Using PBE+D3(BJ) in VASP 6.6.1, we searched for the pressure that brings the minimum direct gap of In2SeS (R3m) to 0.79 eV, with a tolerance of 0.02 eV. Our runs are restricted to 0, 2, 4 and 6 GPa, which means any answer must come from among these points.

We began at 0 GPa and obtained 0.48 eV. Since the first result was too low and had come from a setting at the edge of the range, every remaining candidate lay on a single side of it. The search moved to 2 GPa, and this run gave 0.53 eV. The direction was right but the step was too small, so the following run went further, to 4 GPa, where we found 0.66 eV. Drawing a straight line through the two most recent results puts the target near 6.0 GPa. We therefore chose 6 GPa, which is as close as the settings allow, and found 0.80 eV. That is close enough to the target of 0.79 eV, and no further runs were needed.